The target is a transverse strain of -1.3 % for ZrTi3O8 (C222), with an accepted deviation of 0.1 %. The required strain along [001] under uniaxial stress is found from a series of PBEsol calculations in VASP. Only the settings -3, -1.5, +1.5 and +3 % are available for runs.

The first run is made at -3 % and gives 1.3 %. So far the result is too high. It is known that a crystal that is stretched in one direction usually shrinks across it. The search is therefore moved to +1.5 %, and -0.6 % is obtained. From a linear estimate based on the last two results, the target is expected near +3.2 %. The closest setting that can be used is +3 %, where -1.3 % is obtained. This result is accepted as within the tolerance, and the search is concluded.